A crystal with a chosen Fermi velocity among crystals that contain tungsten

To find, among 9 crystals that contain tungsten, the one with a Fermi velocity of 4.68 ×10⁵ m/s, within 0.20 ×10⁵ m/s, I calculated the candidates one by one using r2SCAN+SOC in VASP. For the structures, I took the ones previously relaxed with r2SCAN.

I started from the known mean atomic mass of each candidate, listed in the table below.

| candidate | structure | mean atomic mass (u) |
|---|---|---|
| NbWSiC | Pmm2 | 79 |
| NbW3 | Cmmm | 161 |
| TaWSi2 | R-3m | 105 |
| WMo3 | Cmmm | 118 |
| WMoN2 | Pmm2 | 77 |
| VWSiC | Pmm2 | 69 |
| WMoSiC | Pmm2 | 80 |
| AgW | CsCl type | 146 |
| NbW2 | CdI2 type | 154 |

The choice was guided by earlier results for crystals that contain tungsten, where those with a higher mean atomic mass mostly also have a higher Fermi velocity.

My first choice was NbW3, and its Fermi velocity turned out to be 7.29 ×10⁵ m/s. This was too high, which called for a lower mean atomic mass. I chose TaWSi2 at 105 u, and the result was 4.65 ×10⁵ m/s. That makes this crystal the one being looked for, and the search stops here.